### Crystals of space group Amm2 that contain phosphorus screened for a given band gap

Calculations with PBEsol in the unnamed code were run one candidate at a time to find which of 13 crystals of space group Amm2 that contain phosphorus had a band gap of 1.20 eV, within 0.05 eV.

The table below gives the formation energy for each candidate, taken from calculations made earlier.

```
candidate    formation energy (eV/atom)
Al2Ga2As3P                        -0.40
Au2GeSbP                           0.18
Ga4AsP3                           -0.38
Al2In2AsP3                        -0.36
Ba2Na3SrP3                        -0.81
GaIn3P4                           -0.24
TaWMoP3                           -0.76
In4AsP3                           -0.20
GaIn3As3P                         -0.22
Al2Ga2SbP3                        -0.34
Al4AsP3                           -0.54
Al3InSbAs2P                       -0.13
Ga4As3P                           -0.33
```

For crystals of space group Amm2 that contain phosphorus, earlier results had shown that the formation energy and the band gap mostly moved in opposite directions, with a higher formation energy giving a smaller band gap. We relied on this when choosing. The search began with Ga4As3P. Its band gap was calculated as 0.70 eV. Since the value was too low, the next candidate had a lower formation energy. This was Al4AsP3, with a formation energy of -0.54 eV/atom, and it gave 1.21 eV. This crystal met the requirement, and no further candidates were checked.